### Target net spin moment per atom outside the frozen 4f shells within crystals of space group Cmcm that contain tin

Looking for a net spin moment per atom outside the frozen 4f shells of 0.99 μB within 0.04 μB among 14 crystals of space group Cmcm that contain tin, calculating one candidate at a time with PBE in VASP 6.6.1. For a start, here is the volume per atom of each candidate from earlier calculations.

| candidate | volume per atom (Å³) |
|---|---|
| SmNiSn4 | 24.12 |
| Dy2CdFe2Sn3 | 22.27 |
| DyFe6Sn6 | 17.51 |
| DyFeSn2 | 22.12 |
| Tb2Ni3Sn9 | 22.58 |
| Sm2Zn4CoSn | 20.00 |
| PrSm2Mn2Sn2 | 25.67 |
| SmCoSn2 | 22.27 |
| PrIn3NiSn | 23.42 |
| Nd2Co4Ge3Sn2 | 18.63 |
| NdTmMn5Sn | 18.68 |
| TbFe6Sn6 | 17.55 |
| Tm2NiSn4 | 23.29 |
| NdFe6Ge5Sn | 15.07 |

Earlier results for crystals of space group Cmcm that contain tin show that those with a larger volume per atom mostly have a smaller net spin moment per atom outside the frozen 4f shells, which helps pick the next candidate.

We started with SmNiSn4. Its net spin moment per atom outside the frozen 4f shells comes out at 0.00 μB. Below target. Next is DyFe6Sn6, with a smaller volume per atom (17.51 Å³). Result: 1.00 μB. This is the crystal we were looking for, found after two runs.